The question is simple: for which biaxial strain in the (0001) plane does the volume per atom of TiMoSe3S (P3m1) come to 19.070 Å³, within a margin of 0.040 Å³? Calculations with PBE+D3(BJ) in VASP supply the answer. The choice is limited, as the calculations can be carried out only at -3, -2, -1 and 0 %.

The first run, at 0 %, gives 19.670 Å³. At this point the value is too high. It is well established that stretching a crystal usually gives it more volume, so -2 % is the sensible next step. It gives 19.080 Å³. That lies within the tolerance, and no further runs are needed.